At which thickness of a film with (100) faces does the electron affinity of Sc3GaN4 (I4/mmm) reach 2.822 eV, within 0.030 eV? Calculations with PBE in the unnamed plane-wave code answer this. Calculations are available only at 4.5, 6.7, 9 and 11.2 Å.

At 11.2 Å, the first result is 2.955 eV. A result that is too high at an extreme setting leaves settings on one side only. The search therefore continued with 6.7 Å. This run gave 2.811 eV. This is within the tolerance, and the search ended.